### Finding the biaxial strain in the (001) plane that gives CdCu2GeSe4 (I-42m) a target mean nearest-neighbour distance

Target: a mean nearest-neighbour distance of 2.4128 Å ± 0.0010 Å for CdCu2GeSe4 (I-42m). The setting varied is biaxial strain in the (001) plane, and each run is a PBEsol calculation in Quantum ESPRESSO 7.5. The available settings are limited to -3.6, -2.4, -1.2 and 0 %.

Run 1 is at 0 % and gives 2.4190 Å.

The value so far is too high. Since stretching a crystal usually moves its atoms apart, the next run used -2.4 %, which gave 2.4050 Å.

On a straight-line estimate the target falls at about -1.1 %, so the next run is at the nearest setting, -1.2 %. It gives 2.4128 Å.

The result falls within the tolerance, which completes the search.